**Screening crystals of space group R3m by elastic constant C12**

Target: an elastic constant C12 of 233.6 GPa, give or take 2.0 GPa. Candidates: 10 crystals of space group R3m. Method: PBEsol in VASP, one crystal per run. For every candidate, the mean nearest-neighbour distance is available from earlier calculations. They are listed below.

```
candidate	mean nearest-neighbour distance (Å)
In5As2P3	2.56
CuAuI2	2.61
AlInB2N4	1.68
AlGaIn3P5	2.43
AlInP2	2.41
Ga5As2P3	2.38
AlBSb2	2.39
Al5As2P3	2.39
YGaN2	2.03
Al4PN3	1.95
```

Earlier results on crystals of space group R3m link the two properties. Where the mean nearest-neighbour distance is larger, the elastic constant C12 is mostly lower, and this guides which candidate to try.

Al5As2P3 first. Its elastic constant C12 is 52.3 GPa. The result is below the target, so we move to a smaller mean nearest-neighbour distance. AlInB2N4 has 1.68 Å and gives 233.4 GPa. So this is the crystal we were looking for.